ReMoS4 (Pmma): finding the strain along [010] under uniaxial stress that gives a chosen volume per atom

At what strain along [010] under uniaxial stress does the volume per atom of ReMoS4 (Pmma) reach 17.144 Å³, within 0.020 Å³? Calculations with PBE+D3(BJ) in VASP 6.6.1 answer this question. The settings open to calculation are -1.5, 0, +1.5 and +3 %.

Starting at 0 %, we obtain 17.019 Å³.

The value so far is too low. It is known that stretching a crystal usually gives it more volume. The next setting is therefore +1.5 %, on the side this points to. It gives 17.141 Å³. This meets the target of 17.144 Å³ within the tolerance. The search stops after two runs.